### AlN (rock salt): share of Al replaced by Ti required for a given mean nearest-neighbour distance

The question was at which share of Al replaced by Ti the mean nearest-neighbour distance of AlN (rock salt) would be 2.0766 Å, with a tolerance of 0.0060 Å. It was answered by runs with PBEsol in Quantum ESPRESSO 7.5. Only the settings 0, 25, 50, 75 and 100 % were open to calculation.

A first calculation at 0 % yielded 2.0245 Å. The first run, at an extreme setting, had fallen short of the target. With only one direction open, 50 % came next. Its result was 2.0614 Å.

From the last two runs, a linear estimate placed the target at roughly 71 %. The nearest setting available was 75 %, which gave 2.0907 Å. 50 % and 75 % were neighbouring settings, and the target of 2.0766 Å lay between their results, but neither result was within the tolerance. The closer one came from 75 %, with 2.0907 Å. A straight line between the two results reached 2.0766 Å at about 63 %.